Screening films that contain lead by electron affinity

Among 8 films that contain lead, which has an electron affinity of 4.285 eV? We accept a deviation of 0.040 eV. The electron affinity comes from PW91 calculations in VASP, one candidate at a time. All crystal structures had been relaxed with PBE before these calculations. Each candidate's band gap, taken from earlier calculations:

| candidate | crystal structure | film | band gap (eV) |
|---|---|---|---|
| Pb4SeS3(10-10) | R-3m | 6.2 Å | 0.297 |
| Pb5Te2Se3(100) | C2/m | 6.5 Å | 0.358 |
| CsPbBr3(010) | Pnma | 9.3 Å | 3.278 |
| PbS(10-10) | P6_3mc | 3.6 Å | 0.830 |
| Pb3SeS2(100) | C2/m | 19.3 Å | 0.450 |
| SnPb2SeS2(11-20) | P3m1 | 8.5 Å | 1.098 |
| SnPb2Se2S(11-20) | P3m1 | 8.6 Å | 1.003 |
| Pb3TeSe2(010) | C2/m | 20.2 Å | 0.391 |

For films that contain lead, earlier results show that a larger band gap mostly goes with a smaller electron affinity. This guides the choice.

Starting with CsPbBr3(010), we obtain 2.771 eV. The value is too low. Next comes PbS(10-10), whose band gap is smaller, at 0.830 eV. It gives 3.454 eV. The result falls short of the target, so a smaller band gap is needed. Pb4SeS3(10-10) has 0.297 eV and gives 4.354 eV. A straight line through the last two results puts the target at a band gap of about 0.338 eV. The closest remaining candidate is Pb5Te2Se3(100), at 0.358 eV. It gives 4.251 eV. This crystal fits. No further candidate is needed.